At which biaxial strain in the (001) plane does the mean nearest-neighbour distance of SiC (zinc blende) come to 1.8768 Å, to within 0.0010 Å? This question is addressed through PBEsol calculations carried out in Quantum ESPRESSO. It should be noted that results can be obtained only at -3.6, -2.4, -1.2 and 0 %.

The initial run was made at 0 % and produced 1.8862 Å.

The value obtained so far is too high. Since stretching a crystal usually moves its atoms apart, the next run was made at -2.4 %, which gives 1.8667 Å.

On a straight-line estimate through the last two results, the target lies at about -1.2 %. The next run was therefore made at -1.2 %, the nearest possible setting, and gave 1.8765 Å.

The tolerance is met, and the search is accordingly closed.